This entry determines, by calculations with PBEsol in the unnamed plane-wave code, the share of Ge replaced by Sn that brings the maximum zone-centre vibration frequency of SiGe3 (P-4m2) to 391.42 cm⁻¹ within 4.00 cm⁻¹. Only the settings 0, 33.3, 50, 83.3 and 100 % may be used for the runs.

The search begins at 50 %, which gives 352.96 cm⁻¹. The result lies below the target. To learn which way to go, a second calculation is made at 83.3 %, giving 322.59 cm⁻¹. Linear estimation from the last two runs suggests 8 %. Taking the nearest available setting, 0 %, one obtains 392.11 cm⁻¹. That result lies within the tolerance, and the search is complete.